**Selecting among elemental crystals by their maximum zone-centre phonon frequencies without LO shift**

Using SIESTA at the AM05 level, I search 8 elemental crystals for a maximum zone-centre phonon frequency without LO shift of 131.2 cm⁻¹, with a tolerance of 7.0 cm⁻¹, calculating one candidate at a time.

From earlier calculations, I have the following values of mean nearest-neighbour distance for the candidates.

| candidate | mean nearest-neighbour distance (Å) |
|---|---|
| Y (hcp) | 3.50 |
| Lu (hcp) | 3.34 |
| Ge (P6_3/mmc) | 2.48 |
| Rh (P6_3/mmc) | 2.67 |
| Cu (P6_3/mmc) | 2.51 |
| Te (P3_221) | 2.94 |
| Tl (hcp) | 3.41 |
| Si (diamond) | 2.36 |

In earlier results for elemental crystals, candidates with a larger mean nearest-neighbour distance mostly showed a lower maximum zone-centre phonon frequency without LO shift. I choose the next candidate accordingly. A first calculation for Cu yields 282.0 cm⁻¹. Since the value is too high, the next candidate should have a larger mean nearest-neighbour distance. I take Te (2.94 Å), which yields 129.8 cm⁻¹. The value agrees with 131.2 cm⁻¹ within the tolerance, so this crystal is the answer to the search.